This page tracks a search through 13 sheets that contain gallium for an ionisation energy of 5.77 eV within 0.07 eV, with each candidate calculated separately in VASP at the PBE+D3(BJ) level. Below is the mean nearest-neighbour distance of every candidate as obtained in earlier calculations.

| candidate | form | mean nearest-neighbour distance (Å) |
|---|---|---|
| Ga2InSe2S | single layer | 2.443 |
| GaInSe2 | 3 layers | 2.572 |
| GaSbTeSe2 | 2 layers | 2.763 |
| GaIn5Te3Se3 | single layer | 2.654 |
| Ga2TeSe | 4 layers | 2.513 |
| GaS | 3 layers | 2.344 |
| LiGaCl4 | 3 layers | 2.382 |
| GaTe | parallel, Te over Te | 2.561 |
| GaIn2Se3 | single layer | 2.581 |
| AlGaIn2Se6 | single layer | 2.495 |
| GaSe | parallel, Se over Ga | 2.462 |
| ScGaS3 | single layer | 2.337 |
| GaInTeSe | single layer | 2.639 |

For sheets that contain gallium, earlier results suggest that the mean nearest-neighbour distance and the ionisation energy mostly move in opposite directions, so those with a larger mean nearest-neighbour distance tend to have a lower ionisation energy. This guides the choice.

1. For GaInSe2, the first candidate, the calculation yields 5.35 eV.
2. Below target. The next choice is Ga2TeSe, with a smaller mean nearest-neighbour distance of 2.513 Å. Its result is 4.75 eV.
3. The result for Ga2TeSe moved away from the target, against the rule of thumb, so the mean nearest-neighbour distance is clearly not all that counts. The search continues. Because the result is too low, we choose GaS next, whose mean nearest-neighbour distance of 2.344 Å is smaller. Its value is 5.74 eV.

With this result the search is complete, as this crystal is the one we set out to find.